### Finding a suitable effective electron mass among crystals of four elements

We ask which of 10 crystals of four elements has an effective electron mass of 0.762 mₑ, within 0.040 mₑ. The effective electron mass is calculated with LDA in Quantum ESPRESSO, one candidate at a time. The minimum direct gap of every candidate is already known from earlier calculations and is collected below.

<table>
<tr><th>candidate</th><th>structure</th><th>minimum direct gap (eV)</th></tr>
<tr><td>ScAlIn2N4</td><td>Cmmm</td><td>1.21</td></tr>
<tr><td>Mg2CdHg2S5</td><td>I-4m2</td><td>0.78</td></tr>
<tr><td>La2AlGaS6</td><td>C2/m</td><td>0.59</td></tr>
<tr><td>Ga2Cd3SnO8</td><td>Cm</td><td>0.52</td></tr>
<tr><td>K5AuAsP</td><td>P6_3mc</td><td>0.62</td></tr>
<tr><td>Be3CdSe3S</td><td>R3m</td><td>2.48</td></tr>
<tr><td>VInPb2O6</td><td>Amm2</td><td>2.46</td></tr>
<tr><td>HfTiGe2O6</td><td>Fm-3m</td><td>1.77</td></tr>
<tr><td>Al3GaAsP3</td><td>R3m</td><td>1.64</td></tr>
<tr><td>LaScAl2O6</td><td>R32</td><td>3.85</td></tr>
</table>

Within crystals of four elements, earlier results link a larger minimum direct gap to a larger effective electron mass in most cases, which offers a guide for the search.

1. For HfTiGe2O6, the first candidate, the calculated effective electron mass is 0.274 mₑ.
2. Since the value is too low, we move to a crystal with a larger minimum direct gap, namely Be3CdSe3S at 2.48 eV. Its result is 0.734 mₑ.

This crystal is therefore the one being looked for, and the search stops.